Goal: find the biaxial strain in the (001) plane at which Fe2Ni3Pd3 (Pm) has a mean nearest-neighbour distance of 2.4930 Å, give or take 0.0010 Å. Method: PBEsol in VASP. Calculations were possible at -1.5, -0.75, 0, +0.75 and +1.5 %, and at no other settings.

Starting point 0 %, result 2.5106 Å.

The value so far is too high. Since stretching a crystal usually moves its atoms apart, the next run goes to -0.75 %, which gives 2.5029 Å.

Drawing a straight line through the last two results puts the target near -1.71 %. I ran the nearest setting, -1.5 %, and got 2.4935 Å.

That meets the target of 2.4930 Å within the tolerance. The search is finished.